The target is a band gap of 3.548 eV for ZrHfO4 (Cmmm), within 0.006 eV, and the setting to be found is the biaxial strain in the (001) plane. All runs use PBE in VASP 6.6.1. Only the settings 0, +0.5, +1 and +1.5 % can be used for the calculations.

At 0 %, the first calculation gives 3.588 eV.

The starting setting sat at the edge of what is available, and the value it produced is too high. That leaves only settings on one side. Running +0.5 % next gives 3.549 eV. This is within the tolerance, so the search ends here after two runs.